**A target ionisation energy among films that contain indium**

An ionisation energy of 4.9 eV, within 0.1 eV, is sought among 11 films that contain indium. Candidates are calculated one after another with r2SCAN in VASP. For each candidate, the band gap was calculated earlier. These values appear below.

| candidate | crystal structure | film | band gap (eV) |
|---|---|---|---|
| InAlN2(100) | Pna2_1 | 8.6 Å | 1.340 |
| ScInCu2O4(11-20) | P-3m1 | 6.5 Å | 0.852 |
| AlInCu2O4(10-10) | P-3m1 | 8.0 Å | 0.671 |
| AgInTe2(110) | I-42d | 4.5 Å | 1.986 |
| InTlTe2(100) | I4/mcm | 12.6 Å | 1.208 |
| Ga3In2Sb5(100) | Imm2 | 6.7 Å | 0.393 |
| InSb(11-20) | wurtzite | 7.0 Å | 0.936 |
| In4CdSb4S(11-20) | R3m | 4.5 Å | 1.474 |
| GaIn2P3(010) | Imm2 | 6.1 Å | 0.912 |
| CuInS2(110) | I-42d | 7.8 Å | 0.973 |
| LiInO2(110) | I4_1/amd | 6.1 Å | 2.135 |

In films that contain indium, the band gap and the ionisation energy mostly rise together, as earlier results show. Those with a larger band gap thus tend to have a higher ionisation energy. This guided the search. CuInS2(110) is calculated first. Its ionisation energy comes out as 5.2 eV. The result is above the target. So the next candidate has a smaller band gap: Ga3In2Sb5(100), at 0.393 eV. It gives 4.8 eV. The crystal meets the condition. The search took two runs.